A crystal with a set mean nearest-neighbour distance among crystals of three elements

This search looks for a mean nearest-neighbour distance of 3.18 Å, within 0.04 Å, among 15 crystals of three elements, calculating one candidate at a time with MACE-MPA-0 in MACE.

The candidates and their known mean atomic masses:

```
candidate         structure  mean atomic mass (u)
ScGa5Co              P4/mmm                 64.64
TaMoN2             P6_3/mmc                 76.23
Sc2TeO2              I4/mmm                 49.90
NaMo6Se8                R-3                 82.03
HfTiO4                   Cm                 48.39
CoNi2Pd3               Amm2                 82.60
Cs3ClO                 Pnma                 90.04
CrMoB2                I-4m2                 42.39
Mg5SeS4                 R3m                 32.87
Ti2SiGe                C2/m                 49.11
MgTiO3     cubic perovskite                 24.03
NaBiTe2                R-3m                121.79
LuSbO4               I4_1/a                 60.12
Sr3Ta2O8               R-3m                 57.90
AlNiCu                 P3m1                 49.74
```

The choice draws on earlier results for crystals of three elements: there, a higher mean atomic mass usually comes with a larger mean nearest-neighbour distance.

The search starts with AlNiCu, which gives 2.47 Å. A higher mean atomic mass should raise the result, so Cs3ClO (90.04 u) follows and gives 3.00 Å. Below the target. Next is NaBiTe2, whose mean atomic mass is higher at 121.79 u, giving 3.20 Å. This is the crystal the search was looking for.